Among 16 films that contain iridium, which one reaches a density of states near the Fermi level of 1.49 states/eV per atom within 0.06 states/eV per atom? PBE calculations in GPAW test one candidate at a time. Earlier calculations give the mean nearest-neighbour distance of each candidate:

```
candidate        crystal structure                     film  mean nearest-neighbour distance (Å)
ZnRhIrGe(110)                F-43m                    8.6 Å                                 2.56
TaIrSi(010)                   Pnma                    7.6 Å                                 2.48
LaIr2As2(110)               P4/nmm                    4.3 Å                                 2.50
IrW(001)                      Pmma                   14.6 Å                                 2.72
Al4CuIr(100)                  I422                    6.1 Å                                 2.48
PdIr(110)                   P4/mmm                    3.9 Å                                 2.58
PtIrSiGe(010)               P2_1/m                    7.3 Å                                 2.40
IrRu(11-20)                WC type                    6.8 Å                                 2.60
Co4Ir(001)                    C2/m                   16.1 Å                                 2.47
Ir2P(111)             antifluorite                    9.7 Å                                 2.40
IrRu4(10-10)                     –  12 Å, Ir at the surface                                 2.64
NiIrRu2Ge2(001)              P-4m2                   12.5 Å                                 2.52
NiPd2IrGe2(001)              P-4m2                    6.4 Å                                 2.57
Rh2Ir(11-20)             CdI2 type                    6.8 Å                                 2.61
IrO2(100)                   rutile                   11.4 Å                                 1.97
Ir2B3(100)                    C2/m                   15.7 Å                                 1.98
```

Among films that contain iridium, a larger mean nearest-neighbour distance has mostly gone with a higher density of states near the Fermi level in earlier results, and the search uses this as a guide.

1. The first candidate is Ir2B3(100), with a density of states near the Fermi level of 0.27 states/eV per atom.
2. This is too low, so the next candidate has a larger mean nearest-neighbour distance: Co4Ir(001), at 2.47 Å. It gives 1.37 states/eV per atom.
3. Drawing a straight line through the last two results gives a mean nearest-neighbour distance of about 2.52 Å. NiIrRu2Ge2(001), with 2.52 Å, lies nearest and yields 1.49 states/eV per atom.

The result lies within the tolerance, so this crystal is the one sought. The search took three runs.